For AlN (wurtzite), which pressure gives a band gap of 4.450 eV? A result within 0.030 eV counts. We find out with AM05 in SIESTA. Keep the available settings in mind. They are 0, 5, 10, 15 and 20 GPa, and nothing in between.

The first run, at 0 GPa, gives 4.230 eV. The first run sat at one end of the settings, and the value was too low. There is nowhere to go but the other way. So the next run uses 5 GPa, which gives 4.446 eV. That falls within the tolerance. We are done after two runs.